Which of 14 antimony-doped crystals has a substitution energy of 2.1 eV, within 0.2 eV? To answer this, I calculated the substitution energy of one candidate after another with rVV10 in the unnamed plane-wave code. From earlier calculations, I have the following values of change in volume per atom for the candidates.

| candidate | crystal structure | defect | change in volume (%) |
|---|---|---|---|
| TaS2 | R-3m | Sb-doped, cell of 24 atoms | 4.05 |
| SiBi4Te7 | P-3m1 | Sb-doped, cell of 48 atoms | -0.04 |
| Bi2S2O | Cmme | Sb-doped, cell of 30 atoms | 2.78 |
| WMoTe4 | P-3m1 | Sb-doped, cell of 36 atoms | -0.61 |
| NbWSe3S | Pmm2 | Sb-doped, cell of 24 atoms | 3.41 |
| SiS2 | P2_1/c | Sb-doped, cell of 36 atoms | 2.96 |
| WMoTe2S2 | Cm | Sb-doped, cell of 36 atoms | 2.64 |
| Ge4SnTe4S | R3m | Sb-doped, cell of 30 atoms | -0.10 |
| CuSnO2 | P4mm | Sb-doped, cell of 32 atoms | 2.38 |
| Hf2TiTaSe8 | C2/m | Sb-doped, cell of 36 atoms | 0.78 |
| NbMoTe2Se2 | P-6m2 | Sb-doped, cell of 24 atoms | 3.69 |
| VSe2 | CdI2 type | Sb-doped, cell of 27 atoms | 0.47 |
| Hf3TaTeSe7 | P3m1 | Sb-doped, cell of 48 atoms | 2.09 |
| HfWTe2S2 | P3m1 | Sb-doped, cell of 24 atoms | 0.25 |

Earlier results for antimony-doped crystals show that those with a larger change in volume per atom mostly have a higher substitution energy. I used this to guide the choice of the next candidate.

For the first candidate, Sb-doped Hf3TaTeSe7, the calculation gives 1.1 eV. The value is below the target. Moving to a larger change in volume per atom, I calculated Sb-doped SiS2, whose change in volume per atom is 2.96 %, and found 2.4 eV. From a linear estimate based on the last two results, the target corresponds to a change in volume per atom near 2.76 %. The closest remaining candidate is Sb-doped Bi2S2O, with 2.78 %. Its result is 2.2 eV. The search therefore ends here, with this crystal as the one sought.